Which pressure gives Hf3TiO8 (Pmmm) a density of 9.721 g/cm³, within 0.008 g/cm³? Runs with PET-OMAD-S in UPET 0.3.1 settle it. Runs are possible only at the following settings: 0, 1.5, 3 and 4.5 GPa.

A run at 0 GPa yields 9.612 g/cm³.
The value so far is too low. Since pressure raises the density, the next setting is 1.5 GPa. It gives 9.668 g/cm³.
The last two results, joined by a straight line, hit the target at about 2.9 GPa. A run at 3 GPa, the nearest setting, gives 9.723 g/cm³.
This is within the tolerance of the target, so the search ends.

All runs described above are collected here in the order of execution.

| pressure (GPa) | density (g/cm³) |
|---|---|
| 0 | 9.612 |
| 1.5 | 9.668 |
| 3 | 9.723 |